Choosing the strain along [001] under uniaxial stress for Mg2Si (antifluorite) to reach a set transverse strain

The question here is at which strain along [001] under uniaxial stress the transverse strain of Mg2Si (antifluorite) reaches -0.22 %, within 0.05 %. We answer it with r2SCAN+rVV10 calculations in VASP. We were able to run the calculations at -3, -1.5, +1.5 and +3 %, and at no other settings.

The first run, at +3 %, gives -0.44 %. With the value too low, the choice of the next setting follows from the fact that a crystal that is stretched in one direction usually shrinks across it. Accordingly, -1.5 % is tried next, and it yields 0.25 %. A straight line through the last two runs reaches the target at about +1.6 %. The nearest available setting is +1.5 %, which gives -0.23 %. The search is therefore complete after three runs.